### The elastic constant C12 of crystals that contain lanthanum: a screening for a specified value

From a set of 14 crystals that contain lanthanum, a crystal with an elastic constant C12 of 146 GPa, within 4 GPa, is to be found. For this, PET-OMat-S calculations in UPET 0.3.1 are carried out on one candidate after another.

Values of the volume per atom from earlier calculations are available for all candidates and are collected below.

| candidate | structure | volume per atom (Å³) |
|---|---|---|
| LaMgTl | P-62m | 28.892 |
| La2ScFeO6 | R-3 | 12.758 |
| LaLuAl2O6 | P-3m1 | 12.530 |
| LaIn2N3 | P-3m1 | 14.781 |
| LaTlSe2 | R-3m | 32.722 |
| LaAl2 | cubic Laves | 22.583 |
| LaNiPtSi2 | I4mm | 17.634 |
| La2ZnPt | P4/mmm | 25.927 |
| LaInRh2Bi | I4mm | 23.581 |
| LaSc2FeO6 | R3 | 12.704 |
| BaLa3P3S | P-6m2 | 33.513 |
| LaMg | CsCl type | 31.265 |
| La2AlNiO6 | R-3 | 11.585 |
| La2AgAuSb4 | P-4m2 | 26.606 |

In earlier results for crystals that contain lanthanum, the volumes per atom and elastic constants C12 mostly move in opposite directions: a larger volume per atom goes with a lower elastic constant C12. The search draws on this.

1. Beginning with LaLuAl2O6, the calculation yields an elastic constant C12 of 119 GPa.
2. As the value is too low, a candidate with a smaller volume per atom is selected, namely La2AlNiO6, with 11.585 Å³. Its result is 148 GPa.

The result matches the target of 146 GPa within the tolerance, so this crystal is the one sought, found after two runs.